Target for this series: a density of 10.953 g/cm³ for CuPd (CsCl type), within 0.040 g/cm³, by adjusting the pressure. Calculations are done with MS-B86bl in VASP. Only the settings 0, 4, 8, 12 and 16 GPa were available for the calculations.

Starting at 0 GPa, the calculation yielded 10.732 g/cm³. Since the value so far is too low and pressure raises the density, the search continued with 8 GPa. This run gave 11.188 g/cm³.

A straight line through the last two runs reaches the target at about 3.9 GPa. The nearest available setting, 4 GPa, gave 10.972 g/cm³. This result falls within the accepted tolerance around the target of 10.953 g/cm³. No further setting was tested.

A complete record of the runs, arranged in the order in which they were performed, is given below.

\begin{tabular}{lr}
\hline
pressure (GPa) & density (g/cm³) \\
\hline
0 & 10.732 \\
8 & 11.188 \\
4 & 10.972 \\
\hline
\end{tabular}